I search for the biaxial strain in the (001) plane that gives CuAuPd4Sn2 (Pmmm) a density of states near the Fermi level of 0.54 states/eV per atom (tolerance 0.01 states/eV per atom), calculating with SOGGA11 in VASP. My calculations are restricted to -4.5, -3, -1.5 and 0 %, so the answer has to come from those runs.

First run at 0 %: 0.60 states/eV per atom.

My first run was at one end of the range of settings, and its value came out too high. That leaves only settings on one side, so I ran -1.5 % next. It gives 0.58 states/eV per atom.

Drawing a straight line through the last two results, I expect the target near -4.5 %. I run the closest setting, -4.5 %, and get 0.51 states/eV per atom.

The linear estimate from the last two runs is about -3.2 %. Nearest setting available: -3 %. Result: 0.54 states/eV per atom.

That is within the tolerance, so I stop here after four runs.